## Finding the biaxial strain in the (0001) plane that sets the density of CdHgSeS (P3m1)

For CdHgSeS (P3m1), we search for the biaxial strain in the (0001) plane that gives a density of 6.70 g/cm³ within 0.01 g/cm³. The runs use PBEsol in VASP 6.6.1. Calculations are available only at -3, -2, -1 and 0 %.

The search begins at −3 %, with a result of 6.77 g/cm³. The current result is too high. It is known that stretching a crystal usually lowers its density. The search therefore moves to −2 %, which gives 6.70 g/cm³. This is within the tolerance of the target, so the search stops.